Search over share of I replaced by Br for CrI3 (single layer). Goal: lattice parameter a 6.3636 Å ± 0.0300 Å. Each run uses PBEsol in the unnamed code. Runs are available only at 0, 16.7, 66.7, 83.3 and 100 %.

Run 1 at 0 % yields 6.8158 Å. Run one sat at the edge of the available settings and came out too high. With one side left to search, 66.7 % is next. Result: 6.4345 Å.

A straight line through the last two runs reaches the target at about 79 %. The nearest available setting, 83.3 %, gives 6.3686 Å. The target was 6.3636 Å. This result is within tolerance, and the search stops here.

The table gives every run in chronological order.

```
share replaced (%)	a (Å)
0	6.8158
66.7	6.4345
83.3	6.3686
```